The question is which strain along [0001] under uniaxial stress gives SiGe (wurtzite) a minimum optical phonon frequency of 117 cm⁻¹, with a tolerance of 1 cm⁻¹. Tersoff calculations in LAMMPS settle it. Runs are restricted to -3.6, -2.4, -1.2 and 0 %, and the search is confined to these settings.

At 0 %, the first calculation gives 126 cm⁻¹. The opening run, at the extreme setting, gave a value above the target. That leaves settings on a single side, and −1.2 % came next, with a result of 124 cm⁻¹. The step helped but fell short. Further on, at −3.6 %, the result is 117 cm⁻¹. This is within the tolerance. The search is complete after three runs.